This section searches 11 crystals that contain germanium for a band gap of 1.962 eV within 0.100 eV, calculating one candidate after another with revPBE in GPAW. The geometries were taken from a prior relaxation with PBEsol. The following table gives the known mean atomic mass of all candidates.

\begin{tabular}{lrr}
\hline
candidate & structure & mean atomic mass (u) \\
\hline
Co2SiGe & Pmn2\_1 & 54.6 \\
Pt2SiGe & Pmn2\_1 & 122.7 \\
Ge3SeS2 & P-3m1 & 60.2 \\
GeO2 & P3\_221 & 34.9 \\
Ti2SiGeN4O2 & P1 & 28.4 \\
Si3GeSn2 & Imm2 & 65.7 \\
GePbSeS & Pmc2\_1 & 97.7 \\
GeC & rock salt & 42.3 \\
Zn2GeSnO6 & R3 & 41.8 \\
Ge2SnC3 & Imm2 & 50.0 \\
Si5Ge6Sn & Pmm2 & 57.9 \\
\hline
\end{tabular}

Earlier results for crystals that contain germanium show that those with a higher mean atomic mass mostly have a smaller band gap. This guides the choice of the next candidate.

The first candidate is GeO2, with a band gap of 3.530 eV.

Too high. Next: Si3GeSn2, with a higher mean atomic mass (65.7 u). Result: 0.207 eV.

A straight line through the last two results puts the target at a mean atomic mass of about 49.4 u. Of the crystals left, Ge2SnC3 comes nearest, with 50.0 u, and gives 1.367 eV.

From a straight line through the two latest results, the mean atomic mass sought is about 41.9 u, so Zn2GeSnO6, whose mean atomic mass of 41.8 u is nearest among those remaining, is calculated next. It gives 1.390 eV.

Search for 1.962 eV: closed without a match. The mean atomic mass sought lies between 34.9 u and 41.8 u, as inferred from the results so far and from the search rule. No remaining candidate lies in that interval. Best result: 1.390 eV, for Zn2GeSnO6.